### Locating a target value of formation energy among crystals that contain lutetium

We sought, among 13 crystals that contain lutetium, a crystal with a formation energy of -3.36 eV/atom, within 0.10 eV/atom. The formation energy was calculated for one candidate at a time with WC in SIESTA 5.4.2.

The following table lists, for each candidate, the volume per atom established in earlier calculations.

<table>
<tr><th>candidate</th><th>structure</th><th>volume per atom (Å³)</th></tr>
<tr><td>LuTaO4</td><td>P2/c</td><td>11.718</td></tr>
<tr><td>LuZrHf2</td><td>Pmm2</td><td>22.869</td></tr>
<tr><td>LuScO3</td><td>C2/m</td><td>12.934</td></tr>
<tr><td>LuAuSn</td><td>half-Heusler</td><td>23.626</td></tr>
<tr><td>Lu2AlGaO6</td><td>Cm</td><td>11.682</td></tr>
<tr><td>LuYO3</td><td>I4/mcm</td><td>13.637</td></tr>
<tr><td>Lu2Al3In3</td><td>Pmm2</td><td>20.559</td></tr>
<tr><td>LuTeF</td><td>R-3m</td><td>22.622</td></tr>
<tr><td>Lu2Ga3In3</td><td>Pmm2</td><td>20.696</td></tr>
<tr><td>Lu2ScAlO6</td><td>C2/m</td><td>11.021</td></tr>
<tr><td>LuTaO4</td><td>P-4m2</td><td>11.047</td></tr>
<tr><td>Li2LuYF8</td><td>I-4</td><td>11.780</td></tr>
<tr><td>LaLu2ScO6</td><td>P3m1</td><td>13.019</td></tr>
</table>

Previous results for crystals that contain lutetium show a general tendency for the formation energy to be higher when the volume per atom is larger, and candidates were chosen with this in mind.

The first candidate is LuZrHf2, for which the formation energy comes out at 0.03 eV/atom. This is too high, so a crystal with a smaller volume per atom was chosen next: Lu2ScAlO6, with a volume per atom of 11.021 Å³. It gives -3.52 eV/atom. Joining the last two points by a straight line suggests a volume per atom of roughly 11.555 Å³. We therefore calculated Lu2AlGaO6 (11.682 Å³), the closest of those left, obtaining -3.04 eV/atom. As the result exceeds the target, we turned to LuTaO4 (P-4m2), whose volume per atom is smaller (11.047 Å³). The calculated value is -3.32 eV/atom. The search thus ends with this crystal, whose value agrees with the target of -3.36 eV/atom within the tolerance.